One candidate at a time, PBE calculations in VASP give the volume per atom of 9 crystals of space group Fd-3m that contain cobalt, until one reaches 11.49 Å³ within 0.10 Å³.

The mean atomic mass of each candidate is already known:

\begin{tabular}{lr}
\hline
candidate & mean atomic mass (u) \\
\hline
Co & 58.93 \\
Nb3Fe2CoB & 65.74 \\
Nb3Co3C & 66.79 \\
Cr3Co2Si & 50.32 \\
Ta3Co3C & 104.52 \\
Ti3CoGe2C & 51.40 \\
Co6NiAg6Si2 & 74.38 \\
Co3Se4 & 70.38 \\
V3Co3C & 48.81 \\
\hline
\end{tabular}

The choice is guided by earlier results for crystals of space group Fd-3m that contain cobalt: where the mean atomic mass is higher, the volume per atom is mostly larger as well.

The first candidate is Co3Se4, with a volume per atom of 17.03 Å³. The result is too high. Next is V3Co3C, whose mean atomic mass is lower (48.81 u), giving 10.91 Å³. By a straight line through the two latest results, the target lies near a mean atomic mass of 50.85 u. Cr3Co2Si, at 50.32 u, is nearest and gives 11.54 Å³. With the target of 11.49 Å³ met within tolerance, this crystal ends the search. In total, three runs were made.